**Finding the pressure at which Ni2Cu3AgSn2 (Amm2) attains a target lattice parameter a**

This section determines the pressure at which Ni2Cu3AgSn2 (Amm2) has a lattice parameter a of 4.3221 Å, to within 0.0060 Å, using MACE-MPA-0 calculations in MACE 0.3.16. Only a fixed set of settings could be run, namely 0, 4, 8, 12 and 16 GPa.

I began at 0 GPa, which gave 4.4011 Å.
The last result was too high, and because pressure usually shortens the lattice parameters, the following run used 4 GPa. It returned 4.3658 Å.
A straight line through the last two runs reaches the target at about 9.0 GPa. The nearest available setting is 8 GPa, and it gave 4.3348 Å.
The last step went the right way but not far enough, so I continued to 16 GPa, which gave 4.2820 Å.
With the target bracketed by 8 GPa and 16 GPa, I chose 12 GPa, which lies in between, and obtained 4.3071 Å.
This search found no suitable setting. For the neighbouring settings 8 GPa and 12 GPa, the results lie on either side of 4.3221 Å, each outside the tolerance. I take 8 GPa, at 4.3348 Å, as the closest, and linear interpolation suggests about 9.8 GPa.